# Finding the thickness of a film with (100) faces that gives MgCd2Se3 (I-4m2) a target minimum direct gap

The question here is at which thickness of a film with (100) faces the minimum direct gap of MgCd2Se3 (I-4m2) reaches 2.968 eV, within 0.030 eV. We answer it with HSE06@PBE calculations in GPAW 26.7.0. The crystal structures were relaxed beforehand with PBEsol. Runs can be done at 4.3, 6.4, 8.6 and 10.7 Å, but not at any setting in between or beyond.

A first calculation at 6.4 Å yields 2.599 eV. We are below the target, and with only one run we cannot say which way to go. Trying 10.7 Å gives 2.455 eV. The step made things worse, so the next run is at 4.3 Å, in the opposite direction, and gives 2.989 eV. That meets the target of 2.968 eV. The search is complete after three runs.